We are looking for a crystal among 11 crystals of the CsCl type whose bulk modulus is 69.3 GPa to within 7.0 GPa. The bulk modulus is calculated for one candidate after another, using rev-vdW-DF2 in CP2K 2026.2.

Earlier calculations already give the mean nearest-neighbour distance of each candidate, as listed in the following table.

```
candidate  mean nearest-neighbour distance (Å)
LuZn                                    2.9985
ScCu                                    2.8026
TaW                                     2.7939
ScZn                                    2.8862
ScPt                                    2.8428
GaRu                                    2.6220
OsSi                                    2.5596
LaZn                                    3.2571
ScAg                                    2.9555
AlNi                                    2.4965
ZrZn                                    2.8789
```

A useful guide here comes from earlier results for crystals of the CsCl type. In these, a larger mean nearest-neighbour distance is mostly found together with a lower bulk modulus, and we chose candidates accordingly.

We start with ScAg. Its bulk modulus is 85.7 GPa. We need to bring the value down, so the next crystal should have a larger mean nearest-neighbour distance. We pick LuZn (2.9985 Å) and get 69.4 GPa. So this is the crystal that was sought, and the search ends at this point.